For Sr2VCoO6 (P4/mmm), which pressure gives a lattice parameter c of 7.463 Å, within 0.010 Å? I find out by running PBEsol calculations in Quantum ESPRESSO 7.5. Runs are available at 0, 4, 8 and 16 GPa and at no other setting.

I start at 16 GPa and get 7.293 Å. The current result is too low. I use the fact that pressure usually shortens the lattice parameters to choose the side, and run 8 GPa. The result is 7.401 Å. By a straight line through the two most recent points, the target lies at about 3.4 GPa. At 4 GPa, the closest setting I can use, I get 7.466 Å. This is within the tolerance of the target, so I stop here after three runs.